The target is a volume per atom of 13.41 Å³ for NaCNO (R3m), with a tolerance of 0.40 Å³. The setting varied is pressure. Each run is a CHGNet 0.3.0 calculation in the chgnet package. Only 0, 4, 8 and 12 GPa can be used as settings.

The search starts at 0 GPa. The result there is 14.67 Å³. A value that is too high calls for a change of setting. It is known that pressure lowers the volume per atom. This points to 4 GPa. With 4 GPa, the value is 12.57 Å³. The search ends without a match. The target of 13.41 Å³ falls between the results for the neighbouring settings 0 GPa and 4 GPa. Neither result is within the tolerance. The best is 4 GPa, with 12.57 Å³. A straight line between them would reach the target at about 2.4 GPa.